Which pressure brings the band gap of Cs4HfTiCl12 (R-3m) to 2.41 eV? We accept results within 0.01 eV. Each run is done with ABINIT 10.8.3 at the RPBE level. The crystal structures were relaxed beforehand with PBEsol. The list of possible settings is fixed: 0, 2, 4 and 8 GPa. Runs at other settings are not possible.

We start at 0 GPa. The result is 2.45 eV. Run one sat at the edge of the available settings. The value it gave was too high. So the search can only move one way from here. Next up is 2 GPa, which gives 2.41 eV. The target is met at 2 GPa, which gives 2.41 eV. The search took two runs.